## Finding the biaxial strain in the (001) plane that gives GaAs (zinc blende) a set phonon-limited hole mobility at 300 K in the strained plane

PBEsol calculations in Quantum ESPRESSO are used to find the biaxial strain in the (001) plane at which GaAs (zinc blende) has a phonon-limited hole mobility at 300 K in the strained plane of 1237 cm²/(V s), to within 40 cm²/(V s). For the mobility, the bands were fitted to HSE06 in VASP, and the electron–phonon couplings come from a GGA in Quantum ESPRESSO. Runs are limited to -3, -2, -1 and 0 %.

The first run, at 0 %, gives 400 cm²/(V s). The first run used a setting at one end of the available range, and its value came out too low. Only settings on one side remain, so the next run uses -2 %. It gives 992 cm²/(V s). The last two points put the target near -2.8 % on a straight line. Run at -3 %, the nearest available, gives 1260 cm²/(V s). That is near enough to 1237 cm²/(V s), so the search ends after three runs.

The table gives every run in the order it was carried out.

```
strain (%)  phonon-limited hole mobility at 300 K in the strained plane (cm²/(V s))
0                                                                               400
-2                                                                              992
-3                                                                             1260
```